Sought among 13 films that contain indium: an ionisation energy of 4.322 eV, within 0.080 eV. Candidates are calculated one at a time with PBEsol in VASP. Geometries come from a relaxation with PBE. From previous calculations, the candidates have the following band gaps:

| candidate | crystal structure | film | band gap (eV) |
|---|---|---|---|
| YScInN3(11-20) | P3m1 | 10.1 Å | 0.965 |
| YIn2N3(010) | Immm | 9.7 Å | 0.324 |
| Al2In3P5(11-20) | R3m | 8.2 Å | 1.420 |
| GaIn2Sb2As(11-20) | P3m1 | 9.0 Å | 0.729 |
| In2SeS(100) | Pmn2_1 | 8.2 Å | 1.286 |
| AlInO3(11-20) | R3c | 10.4 Å | 1.702 |
| ScInN2(11-20) | R-3m | 9.9 Å | 0.375 |
| AlInS3(11-20) | R3c | 9.5 Å | 1.304 |
| AlIn4As5(010) | Cm | 8.6 Å | 0.928 |
| AlGa2In3As3P3(10-10) | P31m | 12.3 Å | 0.977 |
| AlInAsP(11-20) | R3m | 6.2 Å | 0.493 |
| InN(10-10) | wurtzite | 15.5 Å | 0.156 |
| InAlSb2(11-20) | P3m1 | 6.8 Å | 0.513 |

For films that contain indium, earlier results link a larger band gap mostly to a higher ionisation energy. The choice of candidates follows this. Candidate 1 is YIn2N3(010), with an ionisation energy of 4.159 eV. Below the target, so a larger band gap is tried next. ScInN2(11-20), at 0.375 eV, gives 4.327 eV. This crystal is the one looked for, and the search ends here.